The minimum direct gap of Ge4TeSeS2 (Pm) should come to 0.20 eV, give or take 0.01 eV. We vary the biaxial strain in the (001) plane and compute the minimum direct gap with rev-vdW-DF2 in Quantum ESPRESSO 7.5. The available settings are -1, 0, +1 and +2 %. No other settings can be run.

First run: 0 %, giving 0.28 eV. That is too high. We need a second point to see the trend and choose -1 %. The result is 0.20 eV. That is close enough to 0.20 eV. The search stops after two runs.